Finding a target ionisation energy among films with (10-10) faces that contain phosphorus

The question was which of 10 films with (10-10) faces that contain phosphorus had an ionisation energy of 5.9 eV, within 0.1 eV. It was answered by r2SCAN calculations in the unnamed plane-wave code, one candidate after another.

Earlier calculations had already given the band gap for every candidate, as shown in the following table.

```
candidate             crystal structure    film  band gap (eV)
Ga2InP3(10-10)                   P6_3mc   3.4 Å          2.275
Al3In3SbAs3P2(10-10)               P31m  18.6 Å          1.371
GaP(10-10)                     wurtzite   6.6 Å          1.763
Al3In3Sb2AsP3(10-10)               P31m  18.9 Å          0.690
AlP(10-10)                     wurtzite  10.0 Å          2.179
In6SbAs3P2(10-10)                  P31m  19.3 Å          0.885
InP(10-10)                     wurtzite  10.8 Å          1.377
In6SbAs2P3(10-10)                  P31m  13.0 Å          1.167
In6PN5(10-10)                      P31m  10.9 Å          0.602
BaNaP(10-10)                      P-62m  13.6 Å          0.883
```

In earlier results for films with (10-10) faces that contain phosphorus, those with a larger band gap mostly also had a higher ionisation energy, and this trend guided the search.

1. The search started from In6SbAs2P3(10-10), which gave 5.2 eV.
2. Being too low, this pointed to a crystal with a larger band gap. The choice was GaP(10-10), with 1.763 eV, and it gave 5.5 eV.
3. To raise the value, a larger band gap was needed. AlP(10-10), with a band gap of 2.179 eV, came next and gave 5.9 eV.

This crystal satisfied the target within the tolerance, and no further candidates were checked.